### Finding the strain along [11-20] under uniaxial stress that gives Ti6GaPb (P-6m2) the volume per atom we want

We want to find the strain along [11-20] under uniaxial stress at which Ti6GaPb (P-6m2) has a volume per atom of 17.43 Å³, give or take 0.01 Å³. To get there, we run r2SCAN in the unnamed plane-wave code. We can only run it at 0, +1, +2 and +3 %, so those are the settings to pick from.

At 0 %, the result is 17.36 Å³. So far the result is too low. The physics helps here: stretching a crystal usually gives it more volume. Following that, we pick +1 %, which comes out at 17.38 Å³. If you draw a straight line through the last two points, it reaches the target near +3.5 %. So we go to +3 %, the closest available, and get 17.48 Å³. The linear estimate from the last two runs puts the target at about +2.0 %. At +2 %, the nearest option, we get 17.43 Å³. That lands inside the tolerance around the target of 17.43 Å³, so we stop.